We looked for the biaxial strain in the (001) plane at which the volume per atom of Mo4SiGe7 (Pm) comes to 15.47 Å³, give or take 0.02 Å³. All runs were done with PET-OMAD-S in UPET 0.3.1. Runs exist for -0.5, 0, +0.5 and +1 % and for no other settings.

Starting at 0 %, we get 15.24 Å³.

The value so far is too low. Since stretching a crystal usually gives it more volume, the next setting to try is +1 %, which gives 15.47 Å³.

That counts as a match for the target, and the search ends here after two runs.